In this exercise we ask at which biaxial strain in the (001) plane the strain normal to the plane of TiTa2Co8Ir (Cm) reaches 1.09 %, within 0.10 %. We answer the question with PET-OMat-S calculations in UPET. Only -2, -1, +1 and +2 % are available as settings for the runs, and any answer must be chosen from among them.

A first run at -1 % gives a value of 0.50 %.

Our current result is too low, and we know that a crystal that is stretched in a plane usually gets thinner across it. This tells us which side of the range to search, and the next run, with -2 %, gives 1.04 %.

This meets the target of 1.09 % within the tolerance, and the search is complete.